In this exercise, the elastic constant C11 of 15 crystals of three elements is calculated one candidate at a time, using PET-MAD-S 1.6 in UPET, until one comes within 10.00 GPa of 370.65 GPa. The following table gives the volume per atom for each candidate, as found in earlier calculations.

```json
[
  {"candidate": "Ta2GeC (R-3m)", "volume per atom (Å³)": 14.2},
  {"candidate": "AgInTe2 (R3m)", "volume per atom (Å³)": 34.1},
  {"candidate": "In2AsP (R3m)", "volume per atom (Å³)": 27.0},
  {"candidate": "Ag2BrF (P4/mmm)", "volume per atom (Å³)": 19.8},
  {"candidate": "LiMgHg (half-Heusler)", "volume per atom (Å³)": 20.9},
  {"candidate": "ZrZnN2 (P3m1)", "volume per atom (Å³)": 12.2},
  {"candidate": "AlAg2Pd (F-43m)", "volume per atom (Å³)": 15.9},
  {"candidate": "TaNb2P3 (I4/mmm)", "volume per atom (Å³)": 16.5},
  {"candidate": "TiAl2Rh (P-6m2)", "volume per atom (Å³)": 15.3},
  {"candidate": "BaSr3F8 (Pm-3m)", "volume per atom (Å³)": 17.1},
  {"candidate": "TaMoN2 (P-3m1)", "volume per atom (Å³)": 10.4},
  {"candidate": "Pd2NCl (P4_2)", "volume per atom (Å³)": 19.1},
  {"candidate": "GaIn4P5 (R3m)", "volume per atom (Å³)": 24.6},
  {"candidate": "NaGaTe2 (I4/mcm)", "volume per atom (Å³)": 29.0},
  {"candidate": "Mg3Se2S (P-3m1)", "volume per atom (Å³)": 19.6}
]
```

In earlier results for crystals of three elements, crystals with a larger volume per atom have usually had a lower elastic constant C11. The search makes use of this trend. Our first candidate, NaGaTe2, gives 32.67 GPa. The result is below the target, so we move to a crystal with a smaller volume per atom. We choose TaMoN2 (10.4 Å³), which gives 459.08 GPa. A linear estimate from the last two results suggests a volume per atom of about 14.3 Å³. Among those left, Ta2GeC is nearest, with 14.2 Å³. Its result is 277.24 GPa. From a straight line through the two most recent results, we need a volume per atom of about 12.2 Å³. ZrZnN2, with 12.2 Å³, is the closest of the remaining candidates and gives 371.76 GPa. That is within the tolerance, so the search ends here after four runs.